**Finding the share of In replaced by Al that gives InN (zinc blende) a chosen Young's modulus**

The aim is to find the share of In replaced by Al at which the Young's modulus of InN (zinc blende) reaches 207 GPa, within 7 GPa. Calculations with PBE in Quantum ESPRESSO answer this. The available runs cover the settings 25, 50, 75 and 100 %. No other setting can be run.

Starting at 100 %, the calculation returns 299 GPa. The first run was made at an extreme setting. Its result was too high. This left only the settings on one side as candidates. The next choice was 75 %, which gave 244 GPa.

Drawing a straight line through the last two points places the target near 58 %. At 50 %, the nearest setting, the result is 202 GPa. This value is within the tolerance. The search ends after three runs.